Sought: which of 11 crystals that contain oxygen has a band gap of 7.3 eV, within 0.1 eV. The band gap is calculated with r2SCAN in the unnamed plane-wave code, one candidate at a time. A separate r2SCAN+rVV10 relaxation preceded these calculations.

The candidates, with their known mean atomic mass:

```
candidate   structure  mean atomic mass (u)
CO2              Cmce                  14.7
ZnCdSn2O4        P4mm                  59.9
CrH2O2         Cmc2_1                  17.2
HfTi2GeO8        Pmm2                  39.6
MoO3           P2_1/m                  36.0
NiO2        CdI2 type                  30.2
MgZnSn2O4        P4mm                  48.9
HfTa2GeO8        Pmm2                  61.8
MgGe4SnO6        Pmm2                  44.1
MgSn5O6          Pmm2                  59.5
SeO2       P2_12_12_1                  37.0
```

Earlier results for crystals that contain oxygen show that those with a higher mean atomic mass mostly have a smaller band gap. This was used to guide the choice. A first calculation, for MoO3, gives 2.3 eV. The value lies below the target. A lower mean atomic mass is therefore sought, and CO2, at 14.7 u, gives 7.3 eV. The target of 7.3 eV is met by this crystal. The search is complete after two runs.